Looking through crystals that contain sulfur for the right band gap

I went looking among 10 crystals that contain sulfur for one with a band gap of 0.66 eV (tolerance 0.04 eV), running SIESTA with PBE+D3(BJ) on one candidate after another.

Earlier calculations give the volume per atom for each candidate, as follows:

```
candidate   structure  volume per atom (Å³)
CdHg5S6            Pm                26.025
Zn5Hg3S8           Pm                21.447
Na2S3          Cmc2_1                20.351
Cd6Te4SeS        C222                32.028
MgZn3Te2S2       P3m1                25.102
In4Se3S         P-6m2                28.724
AlAgS2           P3m1                18.175
Ga2CS            P3m1                16.240
SnS2           P6_3mc                22.652
MgCdS10          C2/m                21.943
```

For crystals that contain sulfur, previous results suggest that a larger volume per atom tends to mean a smaller band gap, and I picked candidates accordingly.

The first candidate was AlAgS2. Its band gap is 1.79 eV.

The result exceeded the target, and a candidate with a larger volume per atom was chosen, CdHg5S6 at 26.025 Å³. This gave 0.00 eV.

From a linear estimate based on the last two results, the target should be near a volume per atom of 23.131 Å³. The closest remaining candidate is SnS2, at 22.652 Å³, which gave 0.81 eV.

That was too high. I tried MgZn3Te2S2 next, with a volume per atom of 25.102 Å³, which is larger, and found 0.62 eV.

So this one fits, and I did not need to look further.